Which biaxial strain in the (100) plane gives NaCdSb (Pnma) the wanted minimum direct gap

For NaCdSb (Pnma), the biaxial strain in the (100) plane is varied until the minimum direct gap comes within 0.02 eV of 0.58 eV. All runs use r2SCAN in VASP 6.6.1. The choice of setting is limited to -2.4, -1.2, 0, +1.2 and +2.4 %.

At +2.4 %, the first result is 0.16 eV. The search began at the end of the range. That first value was too low. So the remaining settings all lie on one side. Next comes +1.2 %, which gives 0.27 eV. By a straight line through the last two results, the target lies at about -2.2 %. -2.4 % is the nearest setting that can be used. It gives 0.58 eV. This is within the tolerance of the target. The search ends.